**Finding the pressure that gives HfVSiC (R3m) a chosen mean nearest-neighbour distance**

Using PBEsol in GPAW 26.7.0, we look for the pressure that brings the mean nearest-neighbour distance of HfVSiC (R3m) to 2.22 Å, within 0.01 Å. We treat the settings as a discrete list: 0, 5, 10 and 20 GPa. A run at any value outside this list is not possible.

We start with 0 GPa and obtain 2.24 Å.

The last value is too high, and pressure usually brings the atoms closer together. So we step to 5 GPa, where the calculation returns 2.22 Å. With this value inside the tolerance, the search is complete after two runs.